One at a time, 12 crystals that contain selenium are calculated with r2SCAN+D3(BJ) in the unnamed code until one gives a band gap of 1.0 eV within 0.1 eV.

Previously calculated values of the mean nearest-neighbour distance for all candidates are collected in the table that follows.

\begin{tabular}{lrr}
\hline
candidate & structure & mean nearest-neighbour distance (Å) \\
\hline
Zn2SeS & Cm & 2.3510 \\
TiMoSe2S2 & P3m1 & 2.4556 \\
ZnBeTeSe & I-4m2 & 2.3640 \\
Zr2Sn2SeS7 & P3m1 & 2.5795 \\
AlSe & P6\_3mc & 2.4433 \\
ZnSe & wurtzite & 2.4396 \\
ZnBeTeSe & Pmm2 & 2.3702 \\
Zn6Se5S & P31m & 2.3909 \\
La2Se3 & P-3m1 & 2.9885 \\
BaTiSe3 & P4mm & 2.6543 \\
Se2C & R-3c & 1.6911 \\
Re2Mo2SeS7 & P3m1 & 2.4030 \\
\hline
\end{tabular}

The choice of candidates relies on a trend from earlier results for crystals that contain selenium: a larger mean nearest-neighbour distance mostly goes with a smaller band gap.

For Se2C, the first candidate, the calculated band gap is 2.4 eV.

Since the value is too high, Zn2SeS is tried next, having a larger mean nearest-neighbour distance of 2.3510 Å. It yields 2.4 eV.

Next is BaTiSe3, whose mean nearest-neighbour distance of 2.6543 Å is larger. Its result is 0.0 eV.

Linear estimation from the latest pair suggests a mean nearest-neighbour distance near 2.5279 Å, so Zr2Sn2SeS7 (2.5795 Å) is next, yielding 1.0 eV.

Since this agrees with the target of 1.0 eV, the search ends with this crystal.